## Searching crystals of three elements for a given volume per atom

Among 12 crystals of three elements, we seek a volume per atom of 18.8 Å³, allowing a deviation of 0.7 Å³. Calculations with r2SCAN+D3(BJ) in VASP 6.6.1 proceed one candidate at a time.

For every candidate the mean atomic mass is already known. The table gives it.

| candidate | mean atomic mass (u) |
|---|---|
| SnTeSe (P3m1) | 108.43 |
| ZrHf4Se10 (P-3m1) | 106.33 |
| H2SO4 (P2_12_12_1) | 14.01 |
| In4SeS3 (P-3m1) | 79.30 |
| TaPt2Te6 (C2/m) | 148.52 |
| SiSnS4 (P3m1) | 45.84 |
| TaPt2Se6 (C2/m) | 116.10 |
| ZnSCl (P2_1/m) | 44.30 |
| InBN2 (R3) | 38.41 |
| NbSbSe4 (C2/m) | 88.43 |
| GaB2N3 (P-6m2) | 22.23 |
| Sn4Te5S3 (Pm) | 100.75 |

Among crystals of three elements, a higher mean atomic mass mostly goes with a larger volume per atom, as earlier results show. The search uses this relation to choose its candidates.

The first candidate is GaB2N3, and its volume per atom comes out as 10.9 Å³. This result is too low, so we turn to a crystal with a higher mean atomic mass: NbSbSe4, whose mean atomic mass is 88.43 u. It gives 25.8 Å³. From a linear estimate through the last two points, the target requires a mean atomic mass near 57.33 u. The nearest remaining candidate is SiSnS4, at 45.84 u, which gives 20.5 Å³. The last two results, joined by a straight line, point to a mean atomic mass of about 32.18 u. Of the candidates left, InBN2 (38.41 u) comes closest, and its calculation returns 12.2 Å³. Since the result falls short of the target, the next candidate has a higher mean atomic mass. We take ZnSCl (44.30 u) and find 18.7 Å³. With this crystal the search reaches its goal. It takes five runs in all.